The question addressed is at which strain along [0001] under uniaxial stress the transverse strain of HfTi3AlN3 (P-3m1) reaches −0.33 %, within 0.03 %. This is answered by CHGNet 0.3.0 calculations in the chgnet package. Calculations can be carried out only at the following settings: -1, -0.5, +0.5 and +1 %.

A first run was made at +0.5 %, giving −0.15 %.

The value obtained so far is too high. Since a crystal that is stretched in one direction usually shrinks across it, the next run is made with +1 %, which gives −0.32 %. This agrees with the target of −0.33 % within the tolerance. The search is therefore completed, after two runs.